At which biaxial strain in the plane normal to [001] would the pressure of CaSe (rock salt) come to 1.97 GPa, within 0.20 GPa? We answered this with PBEsol runs in the unnamed code. The search was limited to the settings for which runs were possible, namely -2, -0.5, +2.5 and +3 %.

A first run at +2.5 % gave -1.86 GPa. The value was too low. Since stretching a crystal lowers the pressure in it, the next run used -2 %, which gave 1.99 GPa. This met the target of 1.97 GPa within the tolerance after two runs in total.